**Target longitudinal speed of sound in crystals that contain sulfur**

The task is to find, among 11 crystals that contain sulfur, one with a longitudinal speed of sound of 3.6 km/s, within 0.1 km/s. Candidates are calculated one by one with PET-OMat-S in UPET. For guidance, here is the known mean atomic mass of each candidate:

| candidate | structure | mean atomic mass (u) |
|---|---|---|
| Cd2HgSe2S | Imm2 | 102.6 |
| K8SeS3 | Pm-3m | 40.7 |
| MgZn2Se2S | P-3m1 | 57.5 |
| BaMoS3 | P6_3/mmc | 65.9 |
| Cu3PS3 | R3c | 45.4 |
| WSBr | F-43m | 98.6 |
| Cs3RbGa4S8 | C2 | 63.7 |
| MgCd2Te2S | Imm2 | 89.4 |
| ZnHgTeS | R3m | 106.4 |
| Li4Se3S | P3m1 | 37.1 |
| VCu3Se3S | R3m | 63.8 |

Among crystals that contain sulfur, those with a higher mean atomic mass mostly have a lower longitudinal speed of sound. We use this trend to choose the next candidate.

For the first candidate, MgZn2Se2S, the longitudinal speed of sound is 4.7 km/s.

This is too high. The next candidate should have a higher mean atomic mass. ZnHgTeS, at 106.4 u, gives 3.3 km/s.

A linear estimate from the last two results points to a mean atomic mass of about 95.9 u. The closest candidate left is WSBr, with 98.6 u. Its result is 3.4 km/s.

Drawing a straight line through the last two points gives a mean atomic mass near 83.0 u. MgCd2Te2S, at 89.4 u, is the nearest remaining choice. It yields 3.6 km/s.

Its result lies within the tolerance of the target value, 3.6 km/s. This crystal is the one sought.